## The strain normal to the plane of SnS2 (CdI2 type) as a function of biaxial strain in the (0001) plane, with a search for a target value

At which biaxial strain in the (0001) plane does the strain normal to the plane of SnS2 (CdI2 type) reach 0.81 %, within 0.20 %? I answer this with r2SCAN+D3(BJ) calculations in VASP. Only the settings -2, -1, +1 and +2 % can be calculated here.

My first run is at −2 % and yields 1.46 %. So far the result is too high, and a crystal that is stretched in a plane usually gets thinner across it. I therefore tried −1 % next and got 0.75 %. With this, the search is done. The result is within the tolerance, and it took two runs. An interpolation between runs puts exactly 0.81 % at about −1.08 %.